For V2AlO4 (I4_1/amd), the question was which biaxial strain in the (001) plane would bring the volume per atom to 10.51 Å³, within 0.01 Å³. Runs with SevenNet-l3i5 in SevenNet were made to settle it. Runs could be carried out only at -1.5, -1, -0.5 and 0 %, so the search was restricted to these settings.

The search started with a run at 0 %, which gave 10.60 Å³. At this stage the value was too high. It is known that stretching a crystal usually gives it more volume. The search therefore continued with −0.5 %, and the result was 10.57 Å³. Treating the last two results as lying on a straight line gave an estimate of about −1.50 %, so the next run was made at −1.5 %, yielding 10.51 Å³. This fell within the tolerance, so the search was complete after three runs.